Using SIESTA with WC, we looked for the pressure at which In2Au (antifluorite) attains a density of 10.82 g/cm³, accepting results within 0.05 g/cm³. Runs are available at 0, 2, 4 and 8 GPa and at no other settings.

Beginning at 0 GPa, we find 9.94 g/cm³.

The value so far is too low. Since pressure raises the density, the next run moved to 2 GPa, which gave 10.22 g/cm³.

The linear estimate based on the last two runs is about 6.3 GPa. Running at 8 GPa, the nearest setting on offer, gives 10.85 g/cm³.

The result falls within the tolerance, so this setting is the one we keep.